At what strain along [100] under uniaxial stress does the volume per atom of MnFeNi2P2 (Pmn2_1) reach 11.121 Å³, within 0.005 Å³? We answer this with PET-OMat-S calculations in UPET. Pick from -2, -1, 0, +1 and +2 %. Those are the only settings we can run.

At 0 %, the first run gives 11.159 Å³.

The last value was too high. Since stretching a crystal usually gives it more volume, the right move is toward -2 %. The result there is 11.121 Å³. That falls within the tolerance. We are done after two runs.